# Selecting from films with (10-10) faces by their surface energies

The search concerns 14 films with (10-10) faces, and the goal is a surface energy of 1.19 J/m², within 0.09 J/m². With PBE in Quantum ESPRESSO 7.5, the candidates are calculated one at a time.

For every candidate the mean nearest-neighbour distance is already known from earlier calculations. The table below collects these values.

\begin{tabular}{lrrr}
\hline
candidate & crystal structure & film & mean nearest-neighbour distance (Å) \\
\hline
CdZnS2(10-10) & P6\_3mc & 6.9 Å & 2.339 \\
Pb4SeS3(10-10) & R-3m & 4.9 Å & 2.777 \\
K3I2Br(10-10) & P-3m1 & 8.6 Å & 3.296 \\
CsInI2(10-10) & P-3m1 & 9.0 Å & 3.422 \\
Sc2GaN3(10-10) & P-3m1 & 10.9 Å & 2.064 \\
HgS(10-10) & wurtzite & 7.4 Å & 2.506 \\
CdS(10-10) & wurtzite & 7.3 Å & 2.487 \\
ZrGe(10-10) & NiAs type & 6.6 Å & 2.721 \\
CuPt(10-10) & R-3m & 5.5 Å & 2.591 \\
HfMoP(10-10) & P-62m & 6.0 Å & 2.559 \\
Al3Pt2(10-10) & P-3m1 & 3.7 Å & 2.482 \\
La3ScIn2(10-10) & P-3m1 & 14.4 Å & 3.263 \\
HfTi2N3(10-10) & P-3m1 & 8.0 Å & 2.033 \\
In3Ag2(10-10) & P-3m1 & 12.4 Å & 2.880 \\
\hline
\end{tabular}

Among films with (10-10) faces, a larger mean nearest-neighbour distance has mostly gone together with a lower surface energy in earlier results, and the search makes use of this.

We begin with In3Ag2(10-10), which gives 0.56 J/m². The result lies below the target. The next candidate therefore has a smaller mean nearest-neighbour distance, namely CuPt(10-10) at 2.591 Å, and gives 1.79 J/m². A linear estimate from the two latest results places the target near a mean nearest-neighbour distance of 2.732 Å. Among the remaining candidates, ZrGe(10-10) (2.721 Å) is closest, and its result is 1.14 J/m². The crystal sought is therefore this one, found within the tolerance of the target after three runs.